The ionisation energy of films that contain sodium: a targeted search

Calculations with LDA in CP2K 2026.2 are used to identify which of 10 films that contain sodium has an ionisation energy of 5.0 eV, within 0.2 eV. The candidates are treated one at a time. All values refer to crystal structures that had been relaxed with PBE in an earlier step.

The table below gives, for each candidate, the band gap from earlier calculations.

```
candidate        crystal structure    film  band gap (eV)
Na4ZrCO6(100)                   C2  14.0 Å            2.8
Na4H3F(110)                 P4/mmm   7.2 Å            3.3
Na2SO4(001)                   Fddd  12.5 Å            4.4
Na3Sb(10-10)              P6_3/mmc   4.6 Å            0.4
K2NaAlAs2(010)                Ibam   7.6 Å            0.7
Na3AsSe4(100)              P-42_1c  18.6 Å            0.5
K2NaCl3(110)                I4/mmm   9.3 Å            4.6
Na2Bi2TeS3(010)                 Cm   4.2 Å            1.9
Na2S(010)                     Pnma   4.3 Å            1.6
NaVO3(001)                    C2/c   8.4 Å            2.8
```

Among films that contain sodium, a larger band gap has mostly gone with a higher ionisation energy in earlier results, and the search makes use of this.

The first crystal calculated is Na3Sb(10-10), with the result 3.0 eV. The result lies below the target. Moving to a larger band gap, the next candidate is Na2Bi2TeS3(010), at 1.9 eV, and it gives 5.1 eV. The result matches the target of 5.0 eV, so this is the crystal that was looked for.